# What thickness of a film with (10-10) faces brings NiTe2 (CdI2 type) to the wanted surface energy

At which thickness of a film with (10-10) faces does the surface energy of NiTe2 (CdI2 type) reach 0.420 J/m², within 0.004 J/m²? Calculations with PET-OMat-S in UPET 0.3.1 answer this. Runs are possible at 6.6, 10, 13.3 and 16.6 Å and at no other setting.

Starting at 6.6 Å, we obtain 0.344 J/m².

Next comes 13.3 Å, which gives 0.417 J/m². It is chosen because the first run, made at the extreme setting, gave a value that was too low, so only settings on the opposite side are left to try.

No more runs are needed, since this result is within the tolerance of the target.